Looking through crystals of space group P3m1 for a set value of volume per atom

Which of these 10 crystals of space group P3m1 reaches a volume per atom of 9.05 Å³, within 0.60 Å³? We find out by running PET-OMat-S in UPET 0.3.1 on one candidate after another.

The table below gives the mean atomic mass of each candidate, which is known beforehand.

\begin{tabular}{lr}
\hline
candidate & mean atomic mass (u) \\
\hline
TiTaN & 80.94 \\
In2AsN & 79.64 \\
In2NiAgAu & 118.63 \\
BaHfS3 & 82.40 \\
ScAl3Ga2N6 & 29.12 \\
Ga2B3SbN6 & 31.47 \\
Co3Ni4Ge4 & 63.83 \\
HfAl2WN4 & 59.04 \\
PtRh2Ru3 & 117.35 \\
SiSn & 73.40 \\
\hline
\end{tabular}

Earlier results for crystals of space group P3m1 show that those with a higher mean atomic mass mostly have a larger volume per atom. We use this to guide the choice.

The first candidate is In2AsN, and its volume per atom comes out as 22.32 Å³. The value is too high. Going to a lower mean atomic mass, the next candidate is Ga2B3SbN6 at 31.47 u, giving 9.45 Å³. So this is the crystal we wanted, and the search ends here.